Determination of the pressure that yields a prescribed minimum optical phonon frequency in SiO2 (P3_221)

Calculations with LDA in VASP are used to find the pressure for which SiO2 (P3_221) attains a minimum optical phonon frequency of 130.23 cm⁻¹, to within 1.00 cm⁻¹. The settings considered here are restricted to 0, 1.5, 3 and 4.5 GPa.

The first run, at 3 GPa, yields 143.77 cm⁻¹. The result exceeds the target. A second run, at 1.5 GPa, is needed to establish the direction, and it gives 133.50 cm⁻¹.

The last step went in the right direction but not far enough, so 0 GPa is tried next. It gives 128.28 cm⁻¹. The results for 0 GPa and 1.5 GPa lie on either side of 130.23 cm⁻¹, and no other settings are available between them. Since both miss the tolerance, the search is concluded without success. The closer result, 128.28 cm⁻¹, belongs to 0 GPa, and a linear estimate places the target near 0.6 GPa.